To find the biaxial strain in the (001) plane that gives Si4Ge4SnC (Cm) a volume per atom of 20.26 Å³ within 0.03 Å³, I ran r2SCAN calculations in VASP 6.6.1. Settings other than -0.8, 0, +0.8 and +1.6 % cannot be run.

The first setting is +0.8 %. The result is 20.04 Å³. The value so far is too low. Since stretching a crystal usually gives it more volume, the next run was +1.6 %, which gave 20.26 Å³. That is close enough to 20.26 Å³, so no further runs are needed.